Finding the right share of Te replaced by As for a chosen lattice parameter a in MgCu2GeTe4 (I-42m)

The aim is to find the share of Te replaced by As that gives MgCu2GeTe4 (I-42m) a lattice parameter a of 6.1159 Å, within 0.0060 Å. This is worked out with a series of calculations using PET-OMAD-S in UPET. The possible settings are 0, 5, 12.5 and 25 %. Runs at other values are not an option.

We start at 0 % and get 6.1359 Å.

The opening run sat at one end of the range of settings, and its value was too high. With only one direction left to explore, we move to 12.5 %, which produces 6.0834 Å.

A linear estimate from the last two runs points to about 4.8 %. The nearest setting we can use is 5 %, and it gives 6.1162 Å.

That is within the tolerance, so the search ends here after three runs.